Among 11 crystals that contain rhodium, one with a density of 6.709 g/cm³ (tolerance 0.200 g/cm³) is sought. Candidates are calculated one by one using PBE in GPAW.

For guidance, the mean atomic mass of each candidate is known and tabulated here.

| candidate | structure | mean atomic mass (u) |
|---|---|---|
| CoRh | P3m1 | 81 |
| MnRh | CsCl type | 79 |
| Cd2AgRh | Heusler | 109 |
| ZnRh2Ge3 | Fmm2 | 82 |
| LaRhSi3 | I4mm | 65 |
| RhGe | wurtzite | 88 |
| SrRh2Ge2 | I4/mmm | 88 |
| Rh3Re | P6_3/mmc | 124 |
| RhRu | P2/m | 102 |
| NaRhO2 | R-3m | 39 |
| Al4NiRhMo2 | R-3m | 58 |

Earlier results for crystals that contain rhodium show that those with a higher mean atomic mass mostly have a higher density. This guides the choice of candidates. The search begins with SrRh2Ge2, for which the result is 7.456 g/cm³. The value exceeds the target. Next is CoRh, which has a lower mean atomic mass (81 u). Result: 10.522 g/cm³. The result for CoRh moved away from the target, against the rule of thumb. Mean atomic mass is therefore not the only factor. The search continues. Since the result is above target, Al4NiRhMo2 is chosen for its lower mean atomic mass of 58 u. It gives 6.761 g/cm³. This crystal meets the target, and no further candidates need to be checked.